### Finding a crystal with a chosen density among crystals of three elements

Calculations with WC in SIESTA are used to find, among 12 crystals of three elements, one whose density is 3.2 g/cm³ within 0.2 g/cm³. Candidates are taken one at a time.

For every candidate, the mean atomic mass is known in advance:

\begin{tabular}{lrr}
\hline
candidate & structure & mean atomic mass (u) \\
\hline
YAgO2 & P-6m2 & 57 \\
TiGeO4 & Cmmm & 31 \\
SrTiO3 & R-3c & 37 \\
PbTiO3 & P4mm & 61 \\
ZnSiS3 & R3c & 38 \\
Na6BiP & P-6m2 & 47 \\
TiRuSi & Pnma & 59 \\
WSnO5 & Pm & 55 \\
NaZnH3 & cubic perovskite & 18 \\
PbTiO3 & I4/mcm & 61 \\
In2Au3Bi & C2/m & 172 \\
RbNaO & P4/nmm & 41 \\
\hline
\end{tabular}

Earlier results for crystals of three elements show that those with a higher mean atomic mass mostly have a higher density. This trend, which holds for crystals of three elements, guides the choice of candidates.

For WSnO5, the first candidate, the density comes out at 6.7 g/cm³. Too high, so the search moves to a lower mean atomic mass. TiGeO4, at 31 u, yields 5.1 g/cm³. This is too high, so the next candidate has a lower mean atomic mass: NaZnH3, with 18 u. It gives 3.1 g/cm³. The search therefore ends here, after three runs, with this crystal as the answer.